To answer at which biaxial strain in the (100) plane the mean nearest-neighbour distance of Sr2NbAlO6 (P4/mmm) reaches 2.0646 Å within 0.0020 Å, runs with PBEsol in GPAW are carried out. Only the settings -3, -2, -1 and 0 % were available for the runs.

First, -3 % is tried, giving 2.0339 Å.
It is known that stretching a crystal usually moves its atoms apart. With the present value too low, the next run therefore uses -1 %, which yields 2.0646 Å.
The tolerance is satisfied at this point, which concludes the search.